## Tuning the minimum direct gap of ZrTiPb2O6 (P4mm) through the biaxial strain in the (001) plane

The task is to find the biaxial strain in the (001) plane at which ZrTiPb2O6 (P4mm) has a minimum direct gap of 2.188 eV. A deviation of 0.020 eV is allowed. Each run uses PBEsol in Quantum ESPRESSO. The structures used here come from an earlier relaxation with PBE. The calculations can be done only at 0, +0.5, +1 and +1.5 %.

We start at 0 %. The result is 2.463 eV. The first run was made at an extreme setting. Its result was too high. That leaves only the settings on one side. The next choice is +1 %, which gives 2.232 eV. The step went in the right direction. It was not large enough. At +1.5 % we get 2.151 eV. The search ends without a match. The results for +1 % and +1.5 % lie on either side of 2.188 eV. Both miss the tolerance. We report +1.5 %, with 2.151 eV, as the closest. Between the two results, a straight line reaches 2.188 eV at about +1.27 %.